Calculations with PBE, run in the unnamed code, are used to find the uniaxial strain along z that gives HgSe (zinc blende) a volume per atom of 30.18 Å³ within 0.06 Å³. The available settings are limited to -3, -2.5, -2, -1.5, -1, -0.5, 0, +0.5, +1, +1.5, +2 and +3 %, and no runs can be made at other values.

A first run is made at 0 %. It gives 30.66 Å³. It is known that stretching a crystal usually gives it more volume. With the current value too high, this points to −2.5 % as the next setting, which gives 29.90 Å³. A straight line through the last two runs reaches the target at about −1.58 %. The nearest setting available is −1.5 %, which gives 30.20 Å³. This value meets the tolerance, and no further runs are needed.